Runs with SevenNet-l3i5 in SevenNet determine at which biaxial strain in the (0001) plane the mean nearest-neighbour distance of CaZn2Sb2 (P-3m1) comes to 2.810 Å, within 0.003 Å. Results can be obtained for -2, -1, 0, +1 and +2 %, but not for intermediate or other settings.

A first run at 0 % gives 2.822 Å.

The result so far is too high. The search continues on the side indicated by the fact that stretching a crystal usually moves its atoms apart, with -1 % giving 2.808 Å.

The result meets the target of 2.810 Å within tolerance, so the search stops here, after two runs.